At what biaxial strain in the (001) plane does the in-plane stress of Sc3GaInN5 (Cm) reach -4.69 GPa, within 0.90 GPa? Calculations with PBEsol in VASP were used to find out. Bear in mind that we can only look at -2.4, -1.2, +1.2 and +2.4 %, since those are the settings for which runs can be done here.

At +2.4 %, the starting point, the result is 7.62 GPa. The value so far is too high. Since more stretching needs more tensile stress, the next setting to try is +1.2 %, which gives 4.27 GPa. A straight-line estimate through the last two runs lands at about -2.0 %. Since -2.4 % is the nearest available setting, that was run next, giving -10.29 GPa. From the last two runs, a linear estimate places the target at about -1.0 %. At -1.2 %, the closest available setting, the result is -4.97 GPa. The search is finished: the result lies within the tolerance, reached in four runs.